Screening of crystals that contain indium for longitudinal speed of sound

Which of 12 crystals that contain indium has a longitudinal speed of sound of 7.48 km/s, to within 0.20 km/s? To answer this, the longitudinal speed of sound is calculated for individual candidates in turn, using LDA in GPAW 26.7.0. Each candidate is listed below together with its known mean atomic mass.

| candidate | structure | mean atomic mass (u) |
|---|---|---|
| InNi | CsCl type | 86.76 |
| In3As2P | C2 | 87.55 |
| AlInAs2 | R3m | 72.91 |
| GaInAsP | R3m | 72.61 |
| AlInO3 | R32 | 37.96 |
| ScAlInN3 | P3m1 | 38.13 |
| InAg3 | Cu3Au type | 109.61 |
| ScInN2 | P4/mmm | 46.95 |
| CaIn | CsCl type | 77.45 |
| LiIn | CsCl type | 60.88 |
| InTlSe2 | I4/mcm | 119.29 |
| InN | wurtzite | 64.41 |

Within crystals that contain indium, earlier results show a lower longitudinal speed of sound for most of those with a higher mean atomic mass. This serves as a guide in choosing among the candidates.

The first candidate is LiIn, whose longitudinal speed of sound comes out as 3.63 km/s. Since the result falls short of the target, the next candidate should have a lower mean atomic mass. This is AlInO3 (37.96 u), which gives 7.51 km/s. This crystal matches the target of 7.48 km/s within the tolerance. The search ends after two runs.